We have 12 crystals that contain aluminium and want one with a Debye temperature of 598.3 K, within 3.0 K. The Debye temperature is calculated for one candidate at a time, with EAM using LAMMPS. The mean atomic mass is already known for every candidate and is listed in the table below.

```
candidate            mean atomic mass (u)
Al2Ni5Pt (I4/mmm)                    67.8
Al2CoAg (R3m)                        55.2
Al9CuAg2 (P4/mmm)                    43.5
Al3Ag (I4/mmm)                       47.2
AlCuAg (P3m1)                        66.1
Al2Co5Pt (R-3m)                      68.0
AlMo2 (fluorite)                     73.0
Zr3Al3NiCu2 (P-62m)                  60.0
Al6NiCuPt2 (P3m1)                    67.4
AlCo (CsCl type)                     43.0
Al2Ni2CuAg5 (Pm)                     77.4
AlCoNiPt (Pmm2)                      84.9
```

Among crystals that contain aluminium, earlier results show a general pattern: where the mean atomic mass is higher, the Debye temperature is mostly lower. This helps guide the search.

The first candidate is AlCoNiPt, with a Debye temperature of 296.4 K. Below the target: a lower mean atomic mass is needed, and Al9CuAg2, at 43.5 u, gives 351.9 K. That is too low, so the next candidate should have a lower mean atomic mass: AlCo, at 43.0 u. It gives 600.2 K. This crystal therefore meets the target, and the search stops after three runs.